Finding the biaxial strain in the (0001) plane that gives In2SbI (P6_3mc) a target mean nearest-neighbour distance

The goal is the biaxial strain in the (0001) plane that brings the mean nearest-neighbour distance of In2SbI (P6_3mc) to 2.953 Å, within 0.002 Å. We calculate with PBE+D3(BJ) in Quantum ESPRESSO 7.5. For this question, the data set offers runs at -1, 0, +1 and +2 % and nowhere else.

The first run, at 0 %, gives 2.931 Å. The current value is too low, and stretching a crystal usually moves its atoms apart. The search therefore continues with +1 %, where it finds 2.942 Å. A straight line through the last two runs reaches the target at about +2.0 %. The nearest available setting is +2 %, which gives 2.953 Å. With this result inside the tolerance, the search is complete.